To find a crystal among 9 crystals of space group I-4m2 that contain tin whose elastic constant C11 equals 90.2 GPa within 10.0 GPa, we calculated the elastic constant C11 candidate by candidate using SevenNet-l3i5 in SevenNet. Earlier calculations provide the formation energy for each candidate, and these values are collected in the following table.

```
candidate,formation energy (eV/atom)
Si2Sn3C,0.5225
ZrSi2SnO8,-2.5683
TiSiSn2O8,-2.0853
Ge4Sn,0.0161
Si3Ge5Sn2,0.0368
HfSi2SnO8,-2.6217
Hf2SiSnO8,-2.7457
Si9Sn,0.0711
TiSi2SnO8,-2.4145
```

Since earlier results for crystals of space group I-4m2 that contain tin show that a lower elastic constant C11 is mostly found where the formation energy is higher, the search was directed accordingly.

We began with Hf2SiSnO8, for which the calculation yields 330.8 GPa.

This is above the target, so we turned to a crystal with a higher formation energy, namely Ge4Sn (0.0161 eV/atom), which gives 83.3 GPa.

The crystal thus meets the target of 90.2 GPa within the tolerance and is the one the search was aimed at.